The search covered 14 crystals that contain lithium, and the aim was a band gap of 2.796 eV, within 0.200 eV. The band gap was obtained for each candidate in turn with HSE06@PBE in GPAW 26.7.0. The calculations started from structures that had already been relaxed with PBE.

Before the search, the mean atomic mass of every candidate was available. These values are listed in the table that follows.

```
candidate            mean atomic mass (u)
Na2Li2Se3S (P3m1)                   41.10
Li2AgF3 (I4/mmm)                    29.79
Li4HN (I4_1/a)                       7.13
Li2ZnCdP2 (P-4m2)                   42.27
LiAgF2 (Pmn2_1)                     38.20
Li2Pd4BiAsO8 (P4mm)                 53.22
Cs4LiAgBi2 (C2/m)                  133.05
BaSrLi8B4O12 (Cmmm)                 19.83
LiZnF3 (Cmcm)                       25.86
LiBiSe2 (P4mm)                      93.47
LiTa2AgO6 (R3)                      57.27
NaLiCO3 (C2/m)                      14.99
LiGaF4 (R-3m)                       25.44
NaLiSO4 (P6_3)                      18.00
```

The selection was guided by earlier results for crystals that contain lithium, in which the band gap was mostly smaller where the mean atomic mass was higher.

1. The first candidate was Li2Pd4BiAsO8, whose band gap came out at 1.738 eV.
2. As the value was below the target, Na2Li2Se3S was calculated next, having a lower mean atomic mass, 41.10 u. It gave 1.336 eV.
3. For Na2Li2Se3S, the value moved away from the target rather than toward it. This showed that the mean atomic mass did not decide everything, and the search was continued. As the value was below the target, BaSrLi8B4O12 was calculated next, having a lower mean atomic mass, 19.83 u. It gave 5.734 eV.
4. A straight line through the last two results put the target at a mean atomic mass of about 34.04 u. Of the candidates left, LiAgF2 came nearest, at 38.20 u, and it gave 2.930 eV.

It was thus the crystal that had been looked for, with a result matching the target of 2.796 eV.